### A survey of crystals of space group P-3m1 that contain arsenic for a chosen elastic constant C13

The question here is which of 10 crystals of space group P-3m1 that contain arsenic has an elastic constant C13 of 36.86 GPa, within 3.00 GPa, with the elastic constant C13 calculated for one candidate at a time at the PET-OMat-S level in UPET 0.3.1.

Previous calculations have established the formation energy for each candidate, and the table that follows gathers these results.

```
candidate	formation energy (eV/atom)
VCrAs2	-0.2780
SrCa2As2	-1.1669
Nb2AlAsS4	-0.7212
Nb2InAsS4	-0.7579
BaSrPt2AsP	-1.0122
LaAl2As2	-0.5889
NbMnAs2	-0.4048
Nb2GaAsS4	-0.7137
KEuPt2As2	-0.7663
Cs3As2I9	-0.9472
```

Earlier results for crystals of space group P-3m1 that contain arsenic show that those with a higher formation energy mostly have a higher elastic constant C13, and this trend guided the choice of candidates.

The first candidate is Cs3As2I9, whose elastic constant C13 comes out as 2.71 GPa. Since the target is undershot, the next candidate is LaAl2As2, whose formation energy is higher at -0.5889 eV/atom, and it returns 37.12 GPa. The crystal thus satisfies the requirement, and the search concluded after two runs.